The biaxial strain in its plane required for a target electron affinity in WTe2 (single layer)

The aim was to find the biaxial strain in its plane for which the electron affinity of WTe2 (single layer) equals 3.87 eV within 0.02 eV. All runs used LDA in GPAW. The crystal structures had previously been relaxed with PBE. Calculations are available only at the following settings: -1.5, -0.75, 0, +0.75 and +1.5 %.

At 0 %, the calculation gives 3.76 eV. As the result lies below the target and a single run does not indicate which way to proceed, we tried +0.75 %, which gives 3.86 eV. The tolerance is thus satisfied, and the search terminates after two runs.